Search among crystals of space group P4/mmm that contain oxygen for a given Debye temperature

Search among 13 crystals of space group P4/mmm that contain oxygen for a Debye temperature of 519.55 K, within 8.00 K. Each candidate is calculated separately with PBEsol, using the unnamed code.

The candidates, with their known mean atomic mass:

```
candidate	mean atomic mass (u)
Ba2ZrGeO6	53
Ba2ZrPbO6	67
CaCuO2	34
K2TaBiO6	56
ZnCdCu2O4	46
Ce3ZrO8	53
Ca2Cr2O5	29
Sr2Ti2O5	39
Ba2TiFeO6	47
Ba2ZrSnO6	58
ScAlBi2O6	59
Ca2TiFeO6	28
Na2TaNbO6	42
```

For crystals of space group P4/mmm that contain oxygen, earlier results indicate that the Debye temperature is mostly lower where the mean atomic mass is higher. The choice of candidates follows this trend.

First candidate: ScAlBi2O6, with 501.11 K. The last result is too low, so the next candidate has a lower mean atomic mass: K2TaBiO6, with 56 u. It gives 521.58 K. The result is within the tolerance, so this is the crystal that was looked for.